**Screening crystals that contain platinum for a target volume per atom**

Among 12 crystals that contain platinum, I look for one whose volume per atom is 16.3 Å³ within 0.3 Å³. Each candidate gets its own SevenNet-0 calculation in SevenNet.

I start from the known mean atomic mass of the candidates, listed here.

```
candidate          mean atomic mass (u)
Co2NiPt (Cmmm)                       93
LaPt2Si (R-3m)                      139
PdPtSbI (P3m1)                      138
Ti6PdPt (P4/mmm)                     74
GaNiPt6 (P4/mmm)                    162
Al3Ni2Pt (Cmmm)                      66
PtIrSi2 (Pmn2_1)                    111
Pt8Bi2Te (P4/mmm)                   191
PtRhO4 (Pmmm)                        60
YPt5 (P6/mmm)                       177
NaMgPt4 (P-6)                       138
HfPt (CsCl type)                    187
```

For crystals that contain platinum, earlier results link a higher mean atomic mass to a larger volume per atom in most cases. I pick candidates with this in mind.

My first run is for YPt5, and the result is 18.5 Å³. Above the target. A crystal with a lower mean atomic mass comes next, LaPt2Si with 139 u, giving 20.8 Å³. The result for LaPt2Si moved away from the target, against the rule of thumb, so the mean atomic mass is not all that counts. I continue the search. To bring the value down, the next candidate is Ti6PdPt, with a lower mean atomic mass, namely 74 u. Its result is 16.3 Å³. The result lies within the tolerance, so this crystal is the one sought.